Using revTPSS in VASP 6.6.1, we calculate the electron affinity of 11 films that contain magnesium one by one until a value of 1.8 eV, within 0.1 eV, turns up. Structural relaxation was done beforehand, with PBE.

The candidates and their band gap, as found in earlier calculations, are these:

| candidate | crystal structure | film | band gap (eV) |
|---|---|---|---|
| MgSnN2(11-20) | P3m1 | 8.6 Å | 0.27 |
| CaMg2Bi2(11-20) | – | 10 Å, Bi at the surface | 0.77 |
| MgO(001) | Pm-3n | 9.4 Å | 0.86 |
| MgCO3(110) | Pnma | 4.7 Å | 4.37 |
| Mg2SeS(11-20) | P3m1 | 10.4 Å | 3.31 |
| Mg4CdS5(11-20) | R3m | 8.1 Å | 2.88 |
| MgSnP2(110) | I-42d | 8.4 Å | 1.19 |
| CaMg2BiAs(11-20) | – | 10 Å, As at the surface | 0.82 |
| MgScGaO4(11-20) | R3m | 8.3 Å | 3.17 |
| MgF2(001) | rutile | 6.2 Å | 6.50 |
| MgZnO2(100) | Pmmn | 7.6 Å | 0.56 |

For films that contain magnesium, earlier results show that the electron affinity is mostly smaller where the band gap is larger. We let this guide the search.

We start with CaMg2Bi2(11-20). Its electron affinity comes out as 3.4 eV. The value is above the target. A larger band gap is therefore sought, and MgCO3(110) (4.37 eV) is calculated next, giving 2.4 eV. The last value is too high. A larger band gap points to MgF2(001), at 6.50 eV, which gives 1.8 eV. This crystal meets the target, and the search ends after three runs.